At which biaxial strain in the (0001) plane does the volume per atom of Hf3Ge3N8 (P-6) reach 14.54 Å³, give or take 0.03 Å³? Calculations with PBE in VASP 6.6.1 can answer that. Runs are possible at -3, -2, -1 and 0 %, and at no other settings.

We start at 0 % and get 14.94 Å³. The value so far is too high. Since stretching a crystal usually gives it more volume, the next setting to try is −2 %, which gives 14.54 Å³. That is close enough, and the search ends.